The aim is to find the biaxial strain in the (10-10) plane at which WSiC2 (P6_3mc) has a volume per atom of 11.26 Å³, within 0.03 Å³. Method: PBE in VASP 6.6.1. The available settings are -3.6, -2.4, -1.2 and 0 %, and no others can be run.

Starting at 0 % gives 11.79 Å³.
The value so far is too high. Since stretching a crystal usually gives it more volume, the next setting is −2.4 %. It gives 11.43 Å³.
A linear estimate from the last two runs puts the target near −3.5 %. The closest setting, −3.6 %, gives 11.28 Å³.
This meets the target of 11.26 Å³ within the tolerance, and the search ends after three runs.